# RbFe2S3 (Cmcm): reaching a target volume per atom by varying the strain along [100] under uniaxial stress

This search concerns RbFe2S3 (Cmcm). We want its volume per atom to come to 21.982 Å³, within 0.020 Å³, by choosing the strain along [100] under uniaxial stress. Each setting is calculated with MACE-MPA-0 in MACE. Settings in between cannot be run. The allowed settings are -0.8, 0, +0.8 and +1.6 %.

At 0 %, the first run gives 22.085 Å³. Our value is too high. It is known that stretching a crystal usually gives it more volume. This points to −0.8 % as the next setting. With −0.8 %, the value is 21.980 Å³. 21.980 Å³ at −0.8 % is within the tolerance. The search is complete after two runs. By interpolation between the runs, the value 21.982 Å³ lies at about −0.785 %.